**The thickness of a film with (100) faces at which InAlN2 (Pna2_1) reaches a target surface energy**

We look for the thickness of a film with (100) faces at which the surface energy of InAlN2 (Pna2_1) reaches 1.603 J/m² within 0.002 J/m², and answer this with PET-OMat-S calculations in UPET. The available settings are 5.7, 8.6, 11.4 and 14.3 Å, and no others.

We start at 8.6 Å and obtain 1.584 J/m². This lies below the target, and a single run does not show which way to go, so we make a second run at 5.7 Å, which gives 1.465 J/m². The result moves away from the target. A run on the other side, at 11.4 Å, gives 1.604 J/m². The result meets the target within the tolerance, and the search stops after three runs.